### The biaxial strain in the (001) plane needed for a chosen volume per atom in SiGeN2O (Cm)

Target: a volume per atom of 13.068 Å³ for SiGeN2O (Cm), with a tolerance of 0.010 Å³. We vary the biaxial strain in the (001) plane and calculate each case with PET-OMat-S in UPET 0.3.1. The available runs are at -1.5, -1, -0.5 and 0 % only.

We start at −1 % and get 12.985 Å³. So far the result is too low. The physics helps here: stretching a crystal usually gives it more volume. Following that, we run −0.5 % and obtain 13.074 Å³. That is within the tolerance, so the search stops here.